Tuning the mean nearest-neighbour distance of LaCoO3 (Imma) by varying the biaxial strain in the (010) plane

The question is at which biaxial strain in the (010) plane the mean nearest-neighbour distance of LaCoO3 (Imma) reaches 1.993 Å, within 0.002 Å. I answered it with PBEsol calculations in GPAW. Runs are restricted to the following settings: -4.5, -3, -1.5 and 0 %.

I started at 0 %, which gives 2.017 Å. So far the value is too high. The next setting follows from the fact that stretching a crystal usually moves its atoms apart, which points to -3 %. Its result is 1.992 Å. That result is within the tolerance of the target, which ends the search.